# Candidates from films with (11-20) faces for a required electron affinity

Search over 10 films with (11-20) faces for an electron affinity of 4.05 eV, to within 0.06 eV. Calculations: LAK in VASP, one crystal at a time. These calculations use geometries relaxed earlier with PBEsol.

From previous calculations, the band gap of each candidate is as follows.

\begin{tabular}{lrrr}
\hline
candidate & crystal structure & film & band gap (eV) \\
\hline
InAlN2(11-20) & R3m & 6.6 Å & 1.4 \\
Hg2SeS(11-20) & P3m1 & 8.5 Å & 1.2 \\
GaInSb2(11-20) & P3m1 & 8.9 Å & 1.2 \\
SiGe3(11-20) & P3m1 & 11.9 Å, H-capped & 1.4 \\
Si3Sn(11-20) & P3m1 & 4.0 Å, H-capped & 3.3 \\
NaBeAs(11-20) & P6\_3/mmc & 3.8 Å & 2.0 \\
AlIn4P5(11-20) & R3m & 8.2 Å & 1.9 \\
Ge5Te2Se2S(11-20) & R3m & 8.0 Å & 0.7 \\
Cd5Te2SeS2(11-20) & R3m & 6.5 Å & 2.0 \\
GeS(11-20) & R3m & 22.6 Å & 0.7 \\
\hline
\end{tabular}

In earlier results for films with (11-20) faces, a smaller electron affinity was mostly found together with a larger band gap. This steers the choice.

For AlIn4P5(11-20), taken first, the calculated electron affinity is 3.84 eV. Too low, so next a crystal with a smaller band gap: InAlN2(11-20) (band gap 1.4 eV), which gives 4.06 eV. Match found: this is the crystal that was looked for. Search closed.